The question addressed is at which biaxial strain in the (001) plane the density of Ga4SbAs2P3 (Cm) comes to 4.82 g/cm³, within 0.01 g/cm³. It is answered with PBEsol calculations in VASP. No settings other than -2, -1, 0, +1 and +2 % can be used for runs.

The search is started at 0 %, where 4.71 g/cm³ is obtained.

Because stretching a crystal usually lowers its density, and the value so far is too low, the search was moved to -1 %. A value of 4.76 g/cm³ was found.

The last two runs, joined by a straight line, point to about -2.2 %. The nearest setting that can be used is -2 %, where 4.82 g/cm³ is found.

The tolerance is met, and the search is concluded after three runs.

The runs described above are collected in the following table in chronological order.

```json
[
  {"strain (%)": 0, "density (g/cm³)": 4.71},
  {"strain (%)": -1, "density (g/cm³)": 4.76},
  {"strain (%)": -2, "density (g/cm³)": 4.82}
]
```